The task is to find, among 14 crystals that contain cobalt, a crystal with a shear modulus of 33.7 GPa give or take 3.0 GPa. We work through the candidates one by one, using MACE-MPA-0 in MACE.

Earlier calculations provide the volume per atom of every candidate, as listed here.

```
candidate            volume per atom (Å³)
Al4CoPt (P4/mmm)                     16.1
CoWGe (P3_112)                       13.4
Ti2CoNiSi2 (Pmn2_1)                  13.2
CoNiCuSn (P2_1/m)                    13.3
Co5Pd2 (C2/m)                        12.4
Co3Ni2Ru (P3m1)                      11.5
Co4NiCu (Cm)                         11.1
CoNi3PtGe (P3m1)                     12.3
FeCoW4B4 (C2/m)                      10.4
CoPtRu2Si8 (P4mm)                    14.8
FeCo2Pt (Pmm2)                       12.7
La2CoO4 (I4/mmm)                     13.8
CoNi3Pd2 (Amm2)                      12.6
CoPtSi2 (Pmn2_1)                     13.5
```

Earlier results for crystals that contain cobalt show that those with a larger volume per atom mostly have a lower shear modulus. We use this to guide the choice among the candidates.

1. We begin with Ti2CoNiSi2, which gives 83.2 GPa.
2. Too high. The next candidate should have a larger volume per atom, so we pick CoPtRu2Si8, with 14.8 Å³, and get 32.3 GPa.

That makes this crystal the one we wanted, and the search is done.